Formation energy across crystals of space group Pm and the search for a target value

The task is to pick out, from 11 crystals of space group Pm, a crystal whose formation energy is -0.526 eV/atom within 0.090 eV/atom. Each candidate is calculated in turn with MACE-MPA-0+D3(BJ), using MACE.

The mean atomic mass of each candidate is already known and is listed below.

```json
[
  {"candidate": "Cd5HgS6", "mean atomic mass (u)": 79.58},
  {"candidate": "ZnAl2SiN4", "mean atomic mass (u)": 25.43},
  {"candidate": "ZnAl2GeN4", "mean atomic mass (u)": 31.00},
  {"candidate": "Zn2CdHgS4", "mean atomic mass (u)": 71.50},
  {"candidate": "W3MoTe3Se5", "mean atomic mass (u)": 118.76},
  {"candidate": "AlGaO3", "mean atomic mass (u)": 28.94},
  {"candidate": "ZrSnSe2S2", "mean atomic mass (u)": 72.00},
  {"candidate": "In7BAs2P6", "mean atomic mass (u)": 71.89},
  {"candidate": "K2TaNbO6", "mean atomic mass (u)": 44.80},
  {"candidate": "Zn2CdHgSe4", "mean atomic mass (u)": 94.96},
  {"candidate": "ZnAl2SnN4", "mean atomic mass (u)": 36.76}
]
```

For crystals of space group Pm, earlier results suggest that the mean atomic mass and the formation energy mostly rise together: a higher mean atomic mass tends to mean a higher formation energy. I chose the candidates with this in mind.

I started with Zn2CdHgS4, which gave -0.624 eV/atom. The value is too low, so the next choice was ZrSnSe2S2, whose mean atomic mass is higher at 72.00 u. It came out at -0.947 eV/atom. Against the rule of thumb, ZrSnSe2S2 took the result further from the target. So the mean atomic mass is only part of the picture, and the search continues. Since the result is below the target, I moved to a higher mean atomic mass and took Cd5HgS6 (79.58 u), which gave -0.601 eV/atom. Since that is close enough to -0.526 eV/atom, this crystal is the one the search was meant to find, and the search ends after three runs.